This part concerns BaPd2BiSb (Pmm2). Using PBE calculations in the unnamed code, I search for the biaxial strain in the (001) plane at which its strain normal to the plane is -2.66 %, give or take 0.30 %. I have set up calculations at -2.4, -1.2, +1.2 and +2.4 % only. Settings between these values are not possible.

At +1.2 % I get -1.35 %.

The value so far was too high. Since a crystal that is stretched in a plane usually gets thinner across it, I moved to +2.4 %, on the side this points to, and obtained -2.63 %.

With that, the target of -2.66 % is met within the tolerance, after two runs in total.